Which of the crystals of space group P-4m2 has the required band gap

Which of 11 crystals of space group P-4m2 has a band gap of 1.029 eV, within 0.060 eV? To answer this, we calculate the band gap of one candidate after another with LDA in Elk. The structures on which these results rest had been relaxed with r2SCAN beforehand.

The table below gives the mean atomic mass of every candidate, which is known beforehand.

```
candidate	mean atomic mass (u)
In2BiP	117.4
In2AsP	83.9
GaAlP2	39.7
In2BiAs	128.4
YGaN2	46.7
Si3Ge	39.2
Al2AsP	40.0
NbAlO4	30.6
In2BiSb	140.1
Al2Ga2As3P	56.1
Si3Pb	72.9
```

Since earlier results for crystals of space group P-4m2 show that a higher mean atomic mass mostly accompanies a smaller band gap, we let the mean atomic mass guide the choice.

For In2BiP, the first candidate, the band gap is found to be 0.000 eV. As the result is too low, we proceed to Al2Ga2As3P, whose mean atomic mass of 56.1 u is lower. The calculation gives 1.056 eV. The value is within the tolerance of the target, and this crystal is the one sought.